The task is to find the biaxial strain in the (010) plane that gives Co2NiPtSi4 (Pm) a volume per atom of 12.47 Å³. The result may differ from the target by 0.01 Å³. Each run uses PBEsol in VASP. We can run calculations at the following settings only: -1, 0, +1 and +2 %.

The first run is at 0 %. It gives 12.39 Å³.

The current value is too low. From physics, stretching a crystal usually gives it more volume. The search therefore moves to +2 %. This run gives 12.47 Å³. The result falls inside the tolerance. The search is complete.